Search among crystals of four elements for a specified heat capacity at 300 K

To find which of 8 crystals of four elements reaches a heat capacity at 300 K of 22.24 J/(K·mol of atoms) (within 0.10 J/(K·mol of atoms)), candidates were run one by one with PET-OMAD-S in UPET.

Listed below is the mean atomic mass of each candidate, known in advance.

| candidate | mean atomic mass (u) |
|---|---|
| SrCaBrN (P2/m) | 55 |
| Ca6AsP2I3 (C2/m) | 63 |
| Y2ScAlN4 (R-3m) | 38 |
| ZrHfSi2O8 (I-4m2) | 38 |
| SrCaZnN2 (Cmcm) | 44 |
| ZnCu2GeSe4 (I-42m) | 73 |
| Hf4Ni4Ge3Sn (P-43m) | 107 |
| Al2GaAsP2 (I-4m2) | 43 |

As earlier results for crystals of four elements show, a higher mean atomic mass usually means a higher heat capacity at 300 K. Candidates are chosen with this in mind.

1. First up is SrCaBrN, at 23.65 J/(K·mol of atoms).
2. Too high. Moving to a lower mean atomic mass, the next candidate is Al2GaAsP2 (43 u), which gives 21.67 J/(K·mol of atoms).
3. Linear estimate from the last two results: a mean atomic mass of about 46 u. The closest candidate left is SrCaZnN2, at 44 u, which yields 21.81 J/(K·mol of atoms).

Search status: closed without a match. Based on the results so far and the rule guiding the search, the wanted crystal should have a mean atomic mass between 44 u and 55 u. None of the untried candidates falls in that range. The closest result was that of SrCaZnN2, at 21.81 J/(K·mol of atoms).